### Finding the biaxial strain in the (110) plane at which Ba2TiSnO6 (P4/mmm) reaches a target mean nearest-neighbour distance

Using VASP with PBEsol, we search for the biaxial strain in the (110) plane that gives Ba2TiSnO6 (P4/mmm) a mean nearest-neighbour distance of 2.149 Å, accepting any result within 0.002 Å of this value. The setup permits computations at -2, -1, 0, +1 and +2 %, and no further settings are included in the series.

The search opens with a run at 0 %, which gives 2.163 Å.

As the current result is too high and stretching a crystal usually moves its atoms apart, the search continues on the side this indicates, with -1 %. That run gives 2.150 Å.

That is close enough to the target, so the search stops at this point, having taken two runs.